I want to find which of 12 crystals of space group R3m has a maximum zone-centre phonon frequency without LO shift of 481.4 cm⁻¹, within 40.0 cm⁻¹. I calculate the maximum zone-centre phonon frequency without LO shift one candidate at a time with r2SCAN in VASP 6.6.1.

For reference, here is the mean nearest-neighbour distance of every candidate from earlier calculations.

```
candidate,mean nearest-neighbour distance (Å)
InBN2,1.7041
BaCO3,1.5859
GaBSbP,2.1447
GaSiP,2.3250
MgCd3Se2S2,2.5629
B2PN,1.6910
Si6GeSn,2.4055
AlBN2,1.6430
MgTe,2.7973
Al3In2As3P2,2.4610
GaBN2,1.6507
MgHgTe2,2.8117
```

Earlier results for crystals of space group R3m show that those with a larger mean nearest-neighbour distance mostly have a lower maximum zone-centre phonon frequency without LO shift. I use this to guide the choice.

1. The first run, on Al3In2As3P2, gives 435.0 cm⁻¹.
2. That is too low, so I take a crystal with a smaller mean nearest-neighbour distance: Si6GeSn, with 2.4055 Å. It gives 482.4 cm⁻¹.

I stopped here, since this crystal fits the target of 481.4 cm⁻¹.